Finding the biaxial strain in the (001) plane that gives Nb4VC2N3 (Cm) a chosen volume per atom

This section finds the biaxial strain in the (001) plane at which Nb4VC2N3 (Cm) has a volume per atom of 10.451 Å³, within 0.020 Å³. The runs use PET-OMat-S in UPET 0.3.1. Values can be obtained at -3, -2, -1 and 0 %, but not in between.

Starting at 0 %, the value is 10.845 Å³. The next run uses -1 % and gives 10.704 Å³. This choice follows from the last result, which was too high, and from the fact that stretching a crystal usually gives it more volume. A straight line through the last two runs reaches the target at about -2.8 %. The nearest setting available is -3 %. It gives 10.445 Å³. With this, the target is reached. Three runs were needed in total.

The following table gives every run in this section, in the order in which it was carried out.

| strain (%) | volume per atom (Å³) |
|---|---|
| 0 | 10.845 |
| -1 | 10.704 |
| -3 | 10.445 |